The objective was a band gap of 2.642 eV (tolerance 0.040 eV) for ZnGeO3 (R-3), adjusted through the biaxial strain in the (0001) plane. Runs were done in Quantum ESPRESSO 7.5 with LDA+U. Before these calculations, all structures were relaxed with r2SCAN. The calculations could be set up at -2.4, -1.2, 0, +1.2 and +2.4 % and at no other settings.

Run one was done at +2.4 % and gave 2.180 eV. The search started from an end setting, where the value was found to be too low. This left settings on one side only. 0 % followed and yielded 2.641 eV. The tolerance was met, and the search ended here.